## Choosing the share of Si replaced by Sn for a target lattice parameter c in TiSi3O8 (P3m1)

This section looks for the share of Si replaced by Sn that brings the lattice parameter c of TiSi3O8 (P3m1) to 9.2270 Å within 0.0600 Å. Each run is a rigid-ion Morse calculation in LAMMPS 22 Jul 2025. You can pick from 0, 33.3, 66.7 and 100 %, and no other settings are possible for the runs.

We start at 0 % and get 8.8386 Å. The first run, at the outermost setting, gave a value that is too low. With that, the search can only move in one direction. Next comes 33.3 %, with a result of 9.2501 Å. That falls within the tolerance, so the search is finished.